We now use UPET and PET-OMat-S to find out at what biaxial strain in the (001) plane the volume per atom of MnFeCoNi5 (Pmm2) comes to 11.14 Å³, allowing a tolerance of 0.01 Å³. Only the following settings are available for the runs: 0, +1.2, +2.4 and +3.6 %.

Starting at +2.4 %, we obtain 11.32 Å³. With the value currently too high, we can use the fact that stretching a crystal usually gives it more volume. This points us to 0 %, which gives 11.13 Å³.

That is close enough to the target of 11.14 Å³, and we can stop. An interpolation between the runs suggests that exactly 11.14 Å³ lies at about +0.13 %.